# A search over crystals of three elements for a target minimum optical phonon frequency

The search runs over 10 crystals of three elements. The target minimum optical phonon frequency is 78.6 cm⁻¹, within 3.0 cm⁻¹. One candidate at a time gets a PBEsol calculation in the unnamed code. From earlier calculations, we already know the bulk modulus of each candidate. Here they are.

| candidate | bulk modulus (GPa) |
|---|---|
| Si2Ge3C (P3m1) | 92 |
| BaSO4 (Cmcm) | 48 |
| TaNi2Si2 (I4/mmm) | 218 |
| Al4CuMo (I4/mmm) | 111 |
| TiAl4Cu (I4/mmm) | 83 |
| LuWO4 (Cmmm) | 201 |
| In6BSb7 (R3) | 47 |
| MgCdO2 (P4/nmm) | 147 |
| Ti3TaSi4 (Pmm2) | 159 |
| Ti3NbSi4 (Pmm2) | 155 |

We can lean on earlier results for crystals of three elements. In those, the minimum optical phonon frequency is mostly higher where the bulk modulus is higher. So we pick candidates with that in mind.

1. First up is In6BSb7, which gives 43.4 cm⁻¹.
2. The value is below the target. Next comes a crystal with a higher bulk modulus: Al4CuMo, at 111 GPa. Its result is 48.3 cm⁻¹.
3. Below target. We go to Ti3NbSi4, with its higher bulk modulus of 155 GPa, and get 100.1 cm⁻¹.
4. A linear estimate from the last two points says the bulk modulus should be about 137 GPa. The closest remaining candidate is MgCdO2, with 147 GPa. Its result is 80.1 cm⁻¹.

This meets 78.6 cm⁻¹ within the tolerance. So the search has found its crystal.